To settle which strain along [0001] under uniaxial stress yields a maximum zone-centre phonon frequency without LO shift of 708 cm⁻¹ for Al2O3 (R-3c), within 2 cm⁻¹, a series of PBE calculations was run in VASP. Runs are available at 0, +1.5, +3 and +4.5 % and at no other settings.

The first run, at 0 %, gives 720 cm⁻¹.

The search began at the edge of the range, where the result turned out too high. That narrowed the options to settings on one side only, and the following run, with +1.5 %, gives 709 cm⁻¹. This result is close enough to the target of 708 cm⁻¹, and the search stops.